This section determines the strain along [001] under uniaxial stress that gives Al2Ga2PN3 (Cm) a density of 4.209 g/cm³, within 0.005 g/cm³, from r2SCAN calculations in VASP. The available settings are limited to -2, -1, 0, +1 and +2 %.

A first run at 0 % gives a value of 4.259 g/cm³. We know that stretching a crystal usually lowers its density. As the present value is too high, the search continues with +2 % and obtains 4.211 g/cm³. This satisfies the tolerance, and the search concludes.